### Searching crystals of space group R-3c for a wanted maximum zone-centre phonon frequency without LO shift

The task: among 10 crystals of space group R-3c, find one whose maximum zone-centre phonon frequency without LO shift is 743 cm⁻¹, within 30 cm⁻¹. We run r2SCAN in the unnamed code for one crystal at a time. The table below lists the mean nearest-neighbour distance for every candidate, taken from earlier calculations.

```
candidate  mean nearest-neighbour distance (Å)
YAlO3                                     1.96
CdCO3                                     1.49
Rh2O3                                     2.03
GaBO3                                     1.50
TiBiO3                                    2.09
Ti2O3                                     2.01
ZnCO3                                     1.45
LuYO3                                     2.17
LuGaO3                                    2.00
LuScO3                                    2.01
```

Earlier results for crystals of space group R-3c link the two properties the opposite way: a larger mean nearest-neighbour distance mostly comes with a lower maximum zone-centre phonon frequency without LO shift. This holds for crystals of space group R-3c, and we use it to guide the choice. We begin with Ti2O3 and get 550 cm⁻¹. This is too low, so we go to a crystal with a smaller mean nearest-neighbour distance. That is YAlO3, with 1.96 Å. Its result is 780 cm⁻¹. Using a straight line through the last two results, we aim for a mean nearest-neighbour distance near 1.97 Å. The best match left is LuGaO3, at 2.00 Å. It gives 731 cm⁻¹. LuGaO3 gives 731 cm⁻¹. That meets the target of 743 cm⁻¹. It took three runs.